At which share of Te replaced by Se does the lattice parameter a of RuTe2 (Pa-3) reach 6.364 Å, within 0.020 Å? We answered this with calculations using PBEsol in the unnamed code. The available runs are restricted to 0, 37.5, 50, 75 and 100 %, and intermediate settings were not computed.

The first run, at 100 %, gives 5.917 Å. With the first run at an extreme setting giving too low a value, there was only one way to go, and 75 % was run next, giving 6.042 Å. From a straight line through the two latest points, the target should lie at about 11 %. The closest setting, 0 %, gives 6.376 Å. This lies within the tolerance around the target of 6.364 Å, so the search ends after three runs.

The table below lists all runs described above, in the order in which they were made.

| share replaced (%) | a (Å) |
|---|---|
| 100 | 5.917 |
| 75 | 6.042 |
| 0 | 6.376 |